Among 10 crystals that contain germanium, we seek one with a density of 3.736 g/cm³ within 0.300 g/cm³. The density is calculated for one candidate at a time with r2SCAN in the unnamed plane-wave code.

The following table gives the known mean atomic mass for all candidates.

| candidate | mean atomic mass (u) |
|---|---|
| SiGe2SnO8 (Cmm2) | 35.00 |
| Al2GeSe (I-42d) | 51.39 |
| Zr2SiGe (Pmmm) | 70.79 |
| TaNbGe (P3m1) | 115.50 |
| Ge11Sn3 (Cm) | 82.50 |
| Pd3Ge (I4/mcm) | 97.97 |
| Mg2SiGeN4 (P2_1) | 25.67 |
| Ti3CoPd2Ge3 (Amm2) | 70.36 |
| Ge3Sn3N8 (Pm) | 49.01 |
| Hf4Si3Ge (P2/m) | 108.86 |

Earlier results for crystals that contain germanium show that those with a higher mean atomic mass mostly also have a higher density. This tendency guides the choice of candidates.

We begin with Ge3Sn3N8, for which the density comes out as 5.642 g/cm³. With the result too high, Mg2SiGeN4 is selected for its lower mean atomic mass (25.67 u). Its calculated value is 3.823 g/cm³. Accordingly, this is the crystal in question, and the search ends here.